Exercise: at which biaxial strain in the (0001) plane does the band gap of Mg3Sb2 (P-3m1) reach 0.701 eV, within 0.007 eV? Calculations with HSEsol in the unnamed code answer this. Structures: relaxed with r2SCAN before the calculations reported here. Only the settings -2.25, -1.5, -0.75 and 0 % can be used for runs.

Start at 0 %: the result is 0.596 eV. Since the first run sat at the end of the range and came out too low, the search can move in one direction only. Step: -0.75 %, giving 0.673 eV.

Not far enough yet. The next run, further along at -1.5 %, gives 0.705 eV. This is within the tolerance, and the search stops here, after three runs. Between the runs, an interpolation puts exactly 0.701 eV at about -1.406 %.